Using PET-OMat-S in UPET, the Debye temperature is calculated for candidates from 13 crystals of four elements in turn until one lies within 10.0 K of 169.3 K. The volume per atom of each candidate is known from earlier calculations and is listed below.

| candidate | structure | volume per atom (Å³) |
|---|---|---|
| Hf2SiGeO8 | Cmm2 | 10.7 |
| Ti2CrSiC4 | P3m1 | 11.9 |
| MgCd2Te2Se | P3m1 | 33.4 |
| Cu2GeTeS2 | Imm2 | 21.3 |
| FeCoNiPt | P4/mmm | 12.4 |
| Mn6Ni2CN | P4/mmm | 11.4 |
| Li2Y2MgSn | P-6m2 | 24.4 |
| TiNbMoC2 | R3m | 12.3 |
| Ta4WCN4 | P3m1 | 10.9 |
| ZrHfCN | Pm | 12.4 |
| AlInSbN | P3m1 | 22.2 |
| HfTi2V2N5 | R-3m | 9.8 |
| MnZnSeS | R3m | 18.4 |

The candidates are crystals of four elements. For such crystals of four elements, earlier results link a larger volume per atom with a lower Debye temperature in most cases. The choice relies on this link.

The search starts with TiNbMoC2, which gives 577.8 K. The value exceeds the target, so the search moves to a larger volume per atom. MgCd2Te2Se, at 33.4 Å³, gives 175.7 K. This is within the tolerance. The search ends after two runs with this crystal.